Selecting a crystal by density among crystals of space group R-3m

Of 10 crystals of space group R-3m, one with a density of 9.2 g/cm³, within 0.2 g/cm³, is sought. Each candidate is calculated in turn with PBEsol in VASP 6.6.1.

The mean atomic mass of each candidate is already known:

| candidate | mean atomic mass (u) |
|---|---|
| BaZnCl2F2 | 51.93 |
| Al2NiAg | 55.13 |
| ZnAg | 86.62 |
| Fe2SeO | 51.66 |
| Zr5Al2C3 | 54.61 |
| Zr3Hf2C5 | 69.07 |
| Au2IN3 | 93.81 |
| AlCo | 42.96 |
| Sc2AlGa2N5 | 32.64 |
| CrW4 | 157.47 |

Earlier results for crystals of space group R-3m show that those with a higher mean atomic mass mostly have a higher density. This guides the choice among the candidates.

Run 1, AlCo: 6.0 g/cm³. Too low. Next candidate, higher in mean atomic mass: Zr3Hf2C5 (69.07 u), with 9.2 g/cm³. This crystal is the one sought, and the search ends.